Among 9 crystals that contain indium, one was sought with a transverse speed of sound of 2.57 km/s, within 0.05 km/s. The r2SCAN calculations, run in VASP, took one candidate at a time. The known mean atomic mass of the candidates is shown in the following table.

| candidate | structure | mean atomic mass (u) |
|---|---|---|
| In2CuAsSe2 | I-4m2 | 87.67 |
| GaInSb2 | R3m | 107.02 |
| Ga2InSbP2 | P3m1 | 73.00 |
| GaInAs2 | R3m | 83.60 |
| In3Sb2As | Imm2 | 110.48 |
| InSe | Pnnm | 96.90 |
| AlIn3N4 | P3m1 | 53.43 |
| AlInO3 | R3c | 37.96 |
| GaIn5N6 | P31m | 60.66 |

For crystals that contain indium, earlier results suggested that a higher mean atomic mass usually meant a lower transverse speed of sound, so the search followed that lead.

1. The first candidate was GaIn5N6, with a transverse speed of sound of 3.06 km/s.
2. The value was too high, pointing to a higher mean atomic mass. The next candidate, GaInAs2 with 83.60 u, gave 2.55 km/s.

This was the crystal in question, since its value lay within the tolerance of the target.